The aim is to find the strain along [110] under uniaxial stress at which the minimum direct gap of CdSiP2 (I-42d) reaches 2.46 eV, within 0.01 eV. Calculations with GLLB-SC in GPAW answer this. Structural relaxation preceded these calculations and was done with HSE06. The available runs cover the settings -2.4, -1.6, -0.8 and 0 %. No other setting can be run.

The search begins at 0 %, which gives 2.37 eV. The first run was made at an extreme setting. Its result was too low. This left only the settings on one side as candidates. The next choice was −1.6 %, which gave 2.44 eV.

Drawing a straight line through the last two points places the target near −2.06 %. At −2.4 %, the nearest setting, the result is 2.46 eV. With this result, the target of 2.46 eV is met within the tolerance. The search is complete.